**A search over the biaxial strain in the (110) plane for the volume per atom of MgO (rock salt)**

The target is a volume per atom of 9.51 Å³ for MgO (rock salt), with a tolerance of 0.02 Å³, and the setting to be varied is the biaxial strain in the (110) plane. The calculations are done with PBEsol in GPAW 26.7.0. Only the settings -0.8, 0, +0.8 and +1.6 % are available for the runs.

The first calculation, at 0 %, gives 9.38 Å³. So far the value is too low. Since stretching a crystal usually gives it more volume, the next setting should lie on the side that corrects this, and +1.6 % was chosen. It gave 9.62 Å³. By a linear estimate from the two most recent runs, the target lies at about +0.87 %. The calculation at the nearest available setting, +0.8 %, gives 9.50 Å³. The value now agrees with the target of 9.51 Å³ within the tolerance, and the search is complete after three runs.